Which biaxial strain in the (100) plane gives Sb4TeSe4O (Cm) a volume per atom of 26.54 Å³, to within 0.02 Å³? Runs with SevenNet-0+D3(BJ) in SevenNet settle the question. For this task, you pick your runs from -1.5, -1, -0.5 and 0 % and from nothing else.

Run one uses 0 % and returns 26.74 Å³. So far the result is too high. We know that stretching a crystal usually gives it more volume. This tells us which side to search, and the next run uses -0.5 %, which gives 26.62 Å³.

A linear estimate from the last two runs points to about -0.83 %. You take the closest setting, -1 %, and get 26.50 Å³. No setting reaches the target of 26.54 Å³. The neighbouring settings -1 % and -0.5 % give results on either side of it, but neither lies within the tolerance. The closer one is -1 %, with 26.50 Å³. A straight line between the two results crosses the target at about -0.83 %.